# How to tune the mean nearest-neighbour distance of Ti3Co3SiGe2 (P-6) through the strain along [1-100] under uniaxial stress

At which strain along [1-100] under uniaxial stress does the mean nearest-neighbour distance of Ti3Co3SiGe2 (P-6) reach 2.4253 Å? We allow a tolerance of 0.0005 Å and find the answer with MACE-MPA-0 calculations in MACE 0.3.16. Before we look for an answer, keep in mind that calculations can only be run at a fixed set of settings, namely 0, +1.2, +2.4 and +3.6 %.

The first run, at 0 %, gives 2.4224 Å. At this point the result is too low. Here a basic fact helps us: stretching a crystal usually moves its atoms apart. Following it, we choose +2.4 % for the next run and obtain 2.4284 Å. A linear estimate from the last two runs puts the target at about +1.2 %. The nearest setting we can use is +1.2 %, which gives 2.4253 Å. This is close enough to the target of 2.4253 Å, so the search ends after three runs.

The table below lists every run described above, in the order in which it was made.

| strain (%) | mean nearest-neighbour distance (Å) |
|---|---|
| 0 | 2.4224 |
| 2.4 | 2.4284 |
| 1.2 | 2.4253 |